Which pressure gives Ru (hcp) the desired Fermi velocity

The goal is a Fermi velocity of 7.07 ×10⁵ m/s for Ru (hcp), within 0.01 ×10⁵ m/s. We vary the pressure and calculate with PBEsol in VASP. Calculations are available only at 0, 1.5, 3 and 4.5 GPa.

The first run, at 4.5 GPa, gives 7.10 ×10⁵ m/s. The search began at an end of the available settings. That result exceeds the target. The next candidate is 3 GPa, on the only side left. It yields 7.07 ×10⁵ m/s. This value is close enough to 7.07 ×10⁵ m/s. The search is complete after two runs.